Identification of a crystal with the required maximum atomic spin moment among crystals that contain zinc

From 9 crystals that contain zinc, a crystal with a maximum atomic spin moment of 4.5 μB, within 0.2 μB, is to be found. Candidates are calculated singly with PBE+U in VASP.

From previous calculations, the volume per atom is available for each candidate. These values are given below.

```
candidate	volume per atom (Å³)
MgMn3ZnO8 (P6_3mc)	10.6
MgZnCrO4 (P4_322)	10.9
K3ZnNi2F9 (P6_3/mmc)	14.2
EuZnSe2 (Pnma)	26.3
ZnTl2FeF7 (Imma)	16.2
Gd5Zn2Ru3 (I2_13)	22.7
ZnFeC2O6 (P-1)	10.0
GdY2Zn4Sn4 (Immm)	23.0
Y2MnZn2O7 (P-42_1m)	13.0
```

Among crystals that contain zinc, a larger volume per atom has mostly been found together with a larger maximum atomic spin moment in earlier calculations, and the search is guided accordingly.

1. The search starts with GdY2Zn4Sn4, for which 7.0 μB is obtained.
2. This is too high, so a crystal with a smaller volume per atom is taken next: ZnTl2FeF7, with 16.2 Å³. It gives 4.4 μB.

With two runs made in total, this crystal is identified as the one sought.